Which pressure yields the wanted density in Ca2SiO4 (I4/mmm)

Which pressure gives Ca2SiO4 (I4/mmm) a density of 4.014 g/cm³? A deviation of up to 0.020 g/cm³ is accepted. The density is calculated with HSE06 in VASP 6.6.1. Runs are possible only at 0, 4, 8 and 16 GPa.

The first setting tried is 0 GPa. It yields 3.854 g/cm³. So far the result is too low. We know that pressure raises the density. That points to 8 GPa, which gives 4.018 g/cm³. Close enough to the target of 4.014 g/cm³. The search ends after two runs. The exact value 4.014 g/cm³ would fall at roughly 7.80 GPa, by interpolation between runs.